We search 12 crystals of space group P-43m for a volume per atom of 41.8 Å³, allowing a tolerance of 0.7 Å³. Each candidate is treated individually with VASP 6.6.1 at the PBE level. The table below lists the previously known mean atomic mass of each candidate.

```
candidate,mean atomic mass (u)
Ga4Bi3P,117.1
LiMo3O4,44.8
BC7,11.9
Ga4Sb3P,84.4
BeCd3S4,59.3
Zn4S,58.7
Si7B,25.9
Y4Sn3N4,69.8
Tl4Te,189.0
Zn4SO3,42.7
Be3S5,23.4
Ga4As3P,66.8
```

Among crystals of space group P-43m, previous calculations indicate that a higher mean atomic mass generally accompanies a larger volume per atom, and the selection is made accordingly.

The first candidate is Y4Sn3N4, with a calculated volume per atom of 23.0 Å³. The value lies below the target. The next candidate, Tl4Te, has a higher mean atomic mass of 189.0 u and gives 41.9 Å³. With this result, the desired crystal has been found after two runs in total.